**Zr2TiMoN4 (I-4m2): biaxial strain in the (001) plane required for a target density**

Question: at which biaxial strain in the (001) plane does the density of Zr2TiMoN4 (I-4m2) reach 7.66 g/cm³, within 0.02 g/cm³? Answered by calculations with PBEsol in the unnamed code. Runs can be set up at -2, -1, 0, +1 and +2 %. Intermediate settings are not possible.

Run 1, at 0 %, gives 7.41 g/cm³. Value too low at this point. Because stretching a crystal usually lowers its density, the correction points toward −2 %. Run at −2 %: 7.65 g/cm³. The target was 7.66 g/cm³, and this result is within tolerance. Done.